**A search among crystals that contain nitrogen for a given band gap**

The goal is a band gap of 4.69 eV, within 0.10 eV, among 13 crystals that contain nitrogen. The candidates are calculated one by one with BLYP in Quantum ESPRESSO. Structure relaxation was done separately with r2SCAN before the calculations shown here. For guidance, the table below gives the known mean atomic mass of each candidate.

| candidate | mean atomic mass (u) |
|---|---|
| GaAlN2 (I-42d) | 31.2 |
| Hf2TaNbN4 (P3m1) | 85.9 |
| Ti2N (rutile) | 36.6 |
| TiMo3N2 (Imm2) | 60.6 |
| InAlN2 (P3m1) | 42.5 |
| Hf8C3N3 (C2/m) | 107.6 |
| NbN (I4_1md) | 53.5 |
| AlN (rock salt) | 20.5 |
| AlGa2N3 (P3m1) | 34.7 |
| TaN (I4_1md) | 97.5 |
| Ga4Sb2PN (R3m) | 70.9 |
| Ti2NbN3 (Immm) | 38.4 |
| InAlN2 (I-42d) | 42.5 |

Since earlier results for crystals that contain nitrogen show that those with a higher mean atomic mass mostly have a smaller band gap, we let the mean atomic mass guide which candidate comes next.

For InAlN2 (P3m1), the first candidate, the calculation yields 0.70 eV. Below target. The next choice is AlN, with a lower mean atomic mass of 20.5 u. Its result is 4.70 eV. This is the crystal we were looking for, so the search ends here, after two runs.